We searched for the pressure at which the electron mean free path at 300 K of ScAs (rock salt) equals 34.59 nm to within 0.40 nm. All runs used r2SCAN as implemented in the unnamed code. Calculations are available only at 0, 2, 4 and 8 GPa.

A first calculation at 4 GPa yielded 33.71 nm. The value was too low, but one run cannot show the direction. We therefore ran a second calculation at 2 GPa and obtained 32.57 nm. The last run moved away from the target, so we went to the opposite side, at 8 GPa. This gave 35.66 nm. No available setting meets the tolerance. The results for 4 GPa and 8 GPa, two adjacent settings, lie on either side of 34.59 nm. The better of these is 4 GPa, giving 33.71 nm. Interpolating linearly between them, the target would be reached at about 5.8 GPa.